**Screening crystals that contain selenium for a target density**

Calculations with rev-vdW-DF2 in VASP were run on one candidate at a time to find which of 14 crystals that contain selenium had a density of 7.55 g/cm³, within 0.20 g/cm³.

The table below gives the known mean atomic mass of each candidate.

| candidate | mean atomic mass (u) |
|---|---|
| HfPt3Te4Se4 (P3m1) | 133 |
| ZrTiSn2Se4S4 (P3m1) | 68 |
| Ti2Sn2SeS7 (P3m1) | 53 |
| WMoTe3Se (C2/m) | 124 |
| Zn4SeS3 (Imm2) | 55 |
| GeTeSe (P3m1) | 93 |
| PdPtSe4 (P2/m) | 103 |
| MoSn2Se3S3 (Cm) | 74 |
| TaMoSe4 (P2/m) | 99 |
| WSn3Te5Se3 (P3m1) | 118 |
| Ge3SnSe2S2 (Imm2) | 70 |
| PtSeS (P3m1) | 102 |
| Mo4Te7Se (P3m1) | 113 |
| Zn3CrTl2Se4 (P-4m2) | 97 |

Candidates were picked using a trend seen in earlier results for crystals that contain selenium, where those with a higher mean atomic mass mostly showed a higher density. The first calculation, for Zn4SeS3, gave 4.67 g/cm³. To bring the value up toward the target, Zn3CrTl2Se4 was taken next for its higher mean atomic mass of 97 u. The result was 6.83 g/cm³. A straight line through the last two results gave about 111 u for the mean atomic mass at the target. The candidate left closest to this was Mo4Te7Se, at 113 u, and it gave 7.60 g/cm³. The candidate Mo4Te7Se gave 7.60 g/cm³, which met the target, and the search stopped after three runs.